I searched 12 crystals of space group P4/mmm that contain platinum for a mean nearest-neighbour distance of 2.42 Å, allowing 0.01 Å either way, calculating one candidate at a time with LDA in VASP.

I already had the mean atomic mass of each candidate. The list follows.

```
candidate   mean atomic mass (u)
NbPtSi2                     86.0
FePt                       125.5
ZnPt                       130.2
Fe2Ni9Pt                    69.6
Ga2PtRu                    108.9
AgPt                       151.5
Cd4CuPt                    118.0
LiIn2AgPt4                 140.6
PdPt                       150.8
AuPt                       196.0
Fe2Pd9Pt                   105.4
Ta3Pt5W2                   188.6
```

Earlier results show that, among crystals of space group P4/mmm that contain platinum, a higher mean atomic mass mostly goes with a larger mean nearest-neighbour distance. This guided which candidate I tried next. For the first candidate, AuPt, I obtained 2.80 Å. The value lies above the target, so I went on to NbPtSi2, whose mean atomic mass is lower (86.0 u). It gave 2.65 Å. The result was above the target, so the next run was Fe2Ni9Pt, with its lower mean atomic mass of 69.6 u. It gave 2.43 Å. With this result within the tolerance, the search is over after three runs, and this is the crystal I was after.